Which of 14 films that contain indium has a surface energy of 1.083 J/m², within 0.040 J/m², is determined by calculating the surface energy of one candidate at a time with SevenNet-l3i5 in SevenNet.

The candidates and their mean nearest-neighbour distance, known from earlier calculations, are as follows.

```
candidate          crystal structure    film  mean nearest-neighbour distance (Å)
In2CO(11-20)                     R3m   5.5 Å                                2.117
GaIn4As5(11-20)                  R3m   6.4 Å                                2.612
ScInO3(0001)                     R-3   4.8 Å                                2.034
AlInO3(100)                     C2/m   6.4 Å                                1.868
Al2In3Sb3As2(100)               Imm2   4.4 Å                                2.649
AlIn2N3(100)                  Cmc2_1   5.1 Å                                1.976
GaIn2Te2Se(11-20)               P3m1   6.3 Å                                2.775
AlGa2In2P5(11-20)                R3m   7.9 Å                                2.392
MgAlInO4(11-20)                  R3m   8.2 Å                                1.928
AlIn2SbAs2(100)                 Imm2   4.4 Å                                2.609
GaInO3(001)                     C2/m  11.8 Å                                1.914
AlGaIn2P4(010)                    Cm   8.1 Å                                2.410
GaInSb2(11-20)                  P3m1  11.1 Å                                2.717
Hf2In2O7(010)                   C2/m   9.0 Å                                1.999
```

Earlier results for films that contain indium show that those with a larger mean nearest-neighbour distance mostly have a lower surface energy. This guides the choice of candidates. The search begins with AlIn2N3(100), which gives 1.329 J/m². With the value too high, the next choice is In2CO(11-20), whose mean nearest-neighbour distance of 2.117 Å is larger. The calculation gives 1.007 J/m². A straight line through the last two results places the target at a mean nearest-neighbour distance of about 2.084 Å. Of the remaining candidates, ScInO3(0001) comes closest, at 2.034 Å, and gives 1.093 J/m². The value is within the tolerance of the target, so this is the crystal that was looked for, and three runs were needed.